The volume per atom of SiO2 (P6_222) should come to 14.193 Å³, within 0.010 Å³. Runs with Tersoff in LAMMPS 22 Jul 2025 search for the biaxial strain in the (10-10) plane that gives it. The only available settings are -0.8, 0, +0.8 and +1.6 %.

At 0 %, the first run gives 14.283 Å³.

The current result is too high. This points to -0.8 %, because stretching a crystal usually gives it more volume, and the run at -0.8 % gives 14.189 Å³.

The result is within tolerance, which ends the search after two runs.

By interpolation between runs, the value 14.193 Å³ falls at about -0.766 %.